### Finding the pressure that gives Al3B5As8 (Pm) the wanted lattice parameter a

So here's the problem: for Al3B5As8 (Pm), what pressure gives a lattice parameter a of 8.366 Å, to within 0.004 Å? We'll work it out with LDA calculations in SIESTA. We can only run the calculation at a fixed set of settings, namely 0, 2, 4 and 6 GPa.

The first run, at 4 GPa, gives 8.319 Å. The current value is too low. It is known that pressure usually shortens the lattice parameters. Following that, the next setting is 2 GPa, with a result of 8.349 Å. If we draw a straight line through the last two runs, it reaches the target at about 0.9 GPa. The nearest setting we can use is 0 GPa, and that gives 8.369 Å. Since this is within the tolerance of the target value, there is no need for another run.

The table below gathers the runs we just walked through, listed in the order they were done.

```
pressure (GPa)  a (Å)
4               8.319
2               8.349
0               8.369
```